The aim is to find the share of Ti replaced by Cr at which the formation energy of Ti2CuS4 (spinel) reaches -1.0731 eV/atom, to within 0.0300 eV/atom. This is determined from calculations with SevenNet-0 in SevenNet. Results can only be obtained for 0, 25, 50, 75 and 100 %.

The initial calculation, at 0 %, returns -1.1761 eV/atom. With the first result too low at an end of the range, only one side of the settings was left to try. Setting 50 % came next and yielded -0.9305 eV/atom. The last two runs, joined by a straight line, reach the target at approximately 21 %. The next run is therefore at 25 %, which gives -1.0534 eV/atom. As this is within the tolerance around the target, the search ends.